To find the biaxial strain in the (001) plane for which the mean nearest-neighbour distance of Cd4Te3Se (P-43m) is 2.7550 Å (within 0.0010 Å), I ran a series of PET-MAD-S 1.6 calculations in UPET. Only -1.6, -0.8, 0, +0.8 and +1.6 % can be used as settings.

Starting at 0 %, I obtain 2.7478 Å. At this point the result was too low. It is known that stretching a crystal usually moves its atoms apart, so the next run used +1.6 % and gave 2.7573 Å. Since the results at 0 % and +1.6 % bracket the target, the next run was at +0.8 %, between the two. It yields 2.7524 Å. The neighbouring settings +0.8 % and +1.6 % give results on either side of the target of 2.7550 Å, and no setting between them is available. Neither result lies within the tolerance. The closest is +1.6 %, with 2.7573 Å, and a straight line through both results meets the target near +1.22 %.